For Al2SbAs (R3m), the biaxial strain in the (0001) plane that brings the band gap to 0.73 eV within 0.01 eV was sought through calculations with r2SCAN in VASP. The crystal structures had previously been relaxed with PBE. Runs are restricted to the settings -1.6, -0.8, 0, +0.8 and +1.6 %.

The calculation at +1.6 %, the first of the series, gave 0.68 eV. Since the first run, at the outermost setting, gave too low a value, only one direction was left open. Accordingly, 0 % was examined next, and 0.79 eV was obtained. A straight line through the last two runs reaches the target at about +0.87 %. The nearest available setting, +0.8 %, gave 0.74 eV. As this falls within the tolerance, no further settings were examined.